### Searching crystals of space group C2 for a given Debye temperature

We're looking among 13 crystals of space group C2 for one with a Debye temperature of 249.99 K, to within 20.00 K. We work through them one by one, using PBE in VASP 6.6.1. We start from the mean atomic mass of each candidate, which is already known:

```
candidate      mean atomic mass (u)
Ge2SnO6                          40
Si2TeS3                          47
TeSe5                            87
Si2GeO6                          25
Zr2GeO6                          39
Si2Te3S                          79
ZnHg2Se3                        117
ScInGe2O7                        38
Na2AlInSi4O12                    25
Mg2C2S3O3                        22
Si3SnO8                          28
Si2SeS3                          39
Al2B3As5                         46
```

Looking at earlier results for crystals of space group C2, we see that a higher mean atomic mass usually comes with a lower Debye temperature. That tells us where to look.

1. Our first calculation is for Si2GeO6, and it gives 467.40 K.
2. The value being too high, the search turns to Si2Te3S, which has a higher mean atomic mass (79 u). Its calculated value is 170.84 K.
3. Since the result is below the target, we pick Si2TeS3 with its lower mean atomic mass of 47 u. That gives 255.95 K.

This one meets the target of 249.99 K within the tolerance, which makes it the crystal we were after.